We calculate the mean nearest-neighbour distance of Ag2HgSiTe3O (Cm) with r2SCAN in VASP 6.6.1 at several values of the share of Te replaced by Se until it equals 2.17 Å within 0.01 Å. The available settings are 0, 33.3, 66.7 and 100 %, and no others.

First, at 33.3 %, the result is 2.24 Å. Too high, and one run shows no direction, so a second run follows at 66.7 %: 2.21 Å.

The trend is right but too small, so 100 % follows and gives 2.17 Å. This matches 2.17 Å within the tolerance. The search ends after three runs.